Looking for a target mean nearest-neighbour distance among crystals of space group F-43m

We are looking for a crystal among 8 crystals of space group F-43m with a mean nearest-neighbour distance of 2.757 Å, give or take 0.008 Å. Each candidate is calculated in turn with HSE12 in the unnamed code.

Here are the candidates with their known mean atomic mass:

```
candidate	mean atomic mass (u)
TiCu4Ru	67
Fe2PtSn	106
Fe2PtSi	84
TiCu4Ir	82
GaFe2Pt	94
Fe2PtPb	128
TiCu4Pt	83
TiCu4Ag	68
```

In earlier results for crystals of space group F-43m, the crystals with a larger mean nearest-neighbour distance were mostly the ones with a higher mean atomic mass, so we use the mean atomic mass to guide the search.

First up is TiCu4Ru, with a mean nearest-neighbour distance of 2.511 Å. The result is below the target, so we move to a higher mean atomic mass and try Fe2PtPb, at 128 u. It gives 2.758 Å. So this crystal matches within the tolerance, and the search stops here.